Among 9 crystals of the Cu3Au type, one with a density of 3.42 g/cm³ to within 0.20 g/cm³ was sought. Candidates were calculated one at a time with PBE+D3(BJ) in VASP. The table that follows gives the mean atomic mass of each candidate, known in advance.

```
candidate  mean atomic mass (u)
GdIn3                       125
In3Se                       106
Sn3O                         93
Cu3Au                        97
TiAl3                        32
InAg3                       110
ScRu3                        87
CuAu3                       164
AlNi3                        51
```

Among crystals of the Cu3Au type, a higher mean atomic mass has mostly gone with a higher density in earlier results, and the choice of candidates follows this trend. The first candidate is CuAu3, with a calculated density of 17.12 g/cm³. Too high. A crystal with a lower mean atomic mass is chosen, AlNi3 (51 u), and gives 7.71 g/cm³. As the value is above the target, TiAl3 is chosen next for its lower mean atomic mass of 32 u, and it gives 3.54 g/cm³. This matches 3.42 g/cm³ within the tolerance, and the search ends with this crystal.